**FeGe2 (I4/mcm): finding the biaxial strain in the (110) plane that gives the wanted strain normal to the plane**

At which biaxial strain in the (110) plane does the strain normal to the plane of FeGe2 (I4/mcm) come to 2.2 %, within 0.2 %? We run CHGNet 0.3.0 calculations in the chgnet package to find out. At present the workflow accepts just the settings -2, -1, +1 and +2 %.

The first result is -1.4 %, at +1 %.
The result so far is too low. Since a crystal that is stretched in a plane usually gets thinner across it, the search moves to -2 %, which gives 2.3 %.
The result matches 2.2 % within the tolerance, and the search stops after two runs.